The task is to identify, from 12 point defects in crystals that contain arsenic, a crystal whose change in volume per atom equals 1.076 % within 0.070 %. I proceed candidate by candidate, calculating the change in volume per atom with r2SCAN+D3(BJ) in the unnamed code.

For each candidate I already have the distance to the site's neighbours from previous calculations, which the following table lists.

\begin{tabular}{lrrr}
\hline
candidate & crystal structure & defect & mean distance to neighbours (Å) \\
\hline
Al5As2P3 & I-4m2 & Si-doped, cell of 50 atoms & 2.36 \\
Nb6AsP5 & C2 & W-doped, cell of 60 atoms & 2.51 \\
Ga2AgAsSe2 & I-4m2 & Zn-doped, cell of 30 atoms & 2.44 \\
Al4In3As4P3 & R3m & Si-doped, cell of 56 atoms & 2.50 \\
Al4As3P & Amm2 & Sn-doped, cell of 64 atoms & 2.59 \\
SrCuAs & P6\_3/mmc & 12.5\% Sn & 2.54 \\
GaInAs2 & R3m & Cd-doped, cell of 28 atoms & 2.63 \\
GaB5As6 & Cm & Se-doped, cell of 36 atoms & 2.14 \\
GaAs & zinc blende & In-doped, cell of 54 atoms & 2.57 \\
KHgAs & P6\_3/mmc & Al-doped, cell of 24 atoms & 2.45 \\
As2Te3 & R-3m & S-doped, cell of 35 atoms & 3.16 \\
In4As3P & Cmm2 & 8.33\% Sn & 2.74 \\
\hline
\end{tabular}

Earlier results for point defects in crystals that contain arsenic show that those with a larger distance to the site's neighbours mostly have a larger change in volume per atom. I use this to guide the choice of the next candidate. The first candidate is Sn-doped Al4As3P, with a change in volume per atom of 0.599 %. Since the value falls short of the target, the next candidate should have a larger distance to the site's neighbours. I chose Cd-doped GaInAs2 (2.63 Å) and obtained 1.087 %. This is the crystal I was looking for, so the search ends here, after two runs.